The aim was to find the share of N replaced by P that brings the density of Ge3Sn3N8 (P-6) to 4.91 g/cm³, within 0.09 g/cm³. The calculations used PBEsol in the unnamed code. No setting other than 0, 25, 62.5, 87.5 and 100 % is accessible to the calculations.

The starting point was 100 %, which gave 3.80 g/cm³. At the end of the range, the first run fell short of the target. This leaves only settings on one side as candidates. We therefore turn to 62.5 %. It gives 4.67 g/cm³. Since the last step moved toward the target without reaching it, we went on to 0 %. This gave 5.73 g/cm³. The target falls between the values at 0 % and 62.5 %. A run at the intermediate setting 25 % gave 4.90 g/cm³. This meets the tolerance. In total, the search required four runs.